Adjusting share of Pd replaced by Pt to reach a target density in Pd (fcc)

We want the share of Pd replaced by Pt at which Pd (fcc) has a density of 18.60 g/cm³, with a tolerance of 0.50 g/cm³. Each run is a PBE calculation in GPAW 26.7.0. Runs can be done at 0, 25, 50, 75 and 100 %, and at no other setting.

We start at 0 %. The result is 11.52 g/cm³. The result of the first run, made at the edge of the range of settings, was below the target. This leaves settings on one side only. Of these, 50 % is run next, with the result 16.22 g/cm³.

The linear estimate from the last two runs is about 75 %. At 75 %, the nearest available setting, the result is 18.49 g/cm³. This is within the tolerance, so the search ends.